# A target minimum direct gap among crystals of space group R3

Among 15 crystals of space group R3, we search for one with a minimum direct gap of 2.94 eV within 0.10 eV, calculating each candidate separately with r2SCAN in GPAW. All structures used here had first been relaxed with PBEsol.

The following table gives the known mean atomic mass of each candidate.

| candidate | mean atomic mass (u) |
|---|---|
| Sc2GaInSe6 | 75 |
| Ga5InP6 | 54 |
| CsHgAs3O6 | 59 |
| Al5GaN6 | 24 |
| ScGa2InO6 | 40 |
| MgTiSb2S6 | 51 |
| AlGaIn2O6 | 42 |
| BaHfFe2O6 | 52 |
| AlGa2InO6 | 38 |
| YAlGa2O6 | 35 |
| KLiTa2O6 | 50 |
| LuGa2InO6 | 53 |
| LiTaNbAgO6 | 48 |
| LuAl2GaO6 | 39 |
| CaTiSb2S6 | 52 |

For crystals of space group R3, earlier results show that a higher mean atomic mass mostly goes with a smaller minimum direct gap, and the choice of candidates followed this trend. We start with Sc2GaInSe6, which gives a minimum direct gap of 0.83 eV. Too low, so a crystal with a lower mean atomic mass is tried: Ga5InP6, at 54 u, which gives 1.68 eV. This is too low, so a crystal with a lower mean atomic mass is next: AlGaIn2O6, whose mean atomic mass is 42 u. It gives 3.00 eV. This is within the tolerance, and the search ended after three runs with this crystal.